The task: find, among 11 crystals that contain cadmium, a crystal whose elastic constant C44 is 13 GPa within 1 GPa. We run SevenNet-l3i5+D3(BJ) in SevenNet, one candidate at a time. Earlier calculations provide the formation energy for every candidate, listed in the following table.

| candidate | structure | formation energy (eV/atom) |
|---|---|---|
| Cs3CdCl5 | I4/mcm | -1.8495 |
| Cd3HgTe2Se2 | P3m1 | -0.3715 |
| KCdHCO3 | P-6m2 | -1.2234 |
| MgCd4O5 | R3m | -1.3087 |
| CdGeCl6 | R3 | -1.0208 |
| MgCd3Te2Se2 | P3m1 | -0.5597 |
| Cd3Hg4Se3S4 | R3m | -0.3742 |
| Cd2GeSnO6 | R3 | -1.4565 |
| MgCdS2 | I-42d | -1.0855 |
| BeCd3Te2Se2 | P3m1 | -0.4008 |
| ScInCdO4 | R3m | -2.1131 |

Among crystals that contain cadmium, a higher formation energy has mostly gone with a lower elastic constant C44 in earlier results. That guides which candidate we try. For BeCd3Te2Se2, the first candidate, the elastic constant C44 is 11 GPa. Since that is too low, we choose MgCd3Te2Se2, with a lower formation energy of -0.5597 eV/atom, and obtain 10 GPa. Against the rule of thumb, MgCd3Te2Se2 landed further from the target. The formation energy clearly is not the whole story, so we keep going. Since that is too low, we choose CdGeCl6, with a lower formation energy of -1.0208 eV/atom, and obtain 4 GPa. That run for CdGeCl6 moved away from the target. Formation energy does not settle it by itself, and we carry on. Since that is too low, we choose KCdHCO3, with a lower formation energy of -1.2234 eV/atom, and obtain 13 GPa. So this crystal is the one we were looking for.